Using MACE 0.3.16 with MACE-MPA-0, I determine which of 11 crystals of three elements has an elastic constant C12 of 37.4 GPa, to within 5.0 GPa, by calculating one candidate after another. Before starting, I collect the known mean nearest-neighbour distance of each candidate from earlier calculations in a table.

| candidate | structure | mean nearest-neighbour distance (Å) |
|---|---|---|
| Ta3W3N4 | P4mm | 2.18 |
| Al3GaO6 | R3 | 1.88 |
| InAuSb2 | P-4m2 | 2.73 |
| LaAl2C | P6_222 | 2.34 |
| LiNbS3 | R-3c | 2.44 |
| Ni2IrSi6 | I4/mmm | 2.38 |
| TaNbSe8 | P422 | 2.59 |
| AlIn4As5 | R3m | 2.61 |
| K2TaI6 | Fm-3m | 3.08 |
| MnFe3N | P4/mmm | 2.03 |
| InCoSn2 | P-6m2 | 2.68 |

Among crystals of three elements, a larger mean nearest-neighbour distance has mostly gone with a lower elastic constant C12 in earlier results. I let this guide my choice.

Run 1: LaAl2C, with an elastic constant C12 of 108.3 GPa. Too high. The next candidate has a larger mean nearest-neighbour distance: TaNbSe8 (2.59 Å). The result is 32.6 GPa. This is the crystal sought. The search is complete.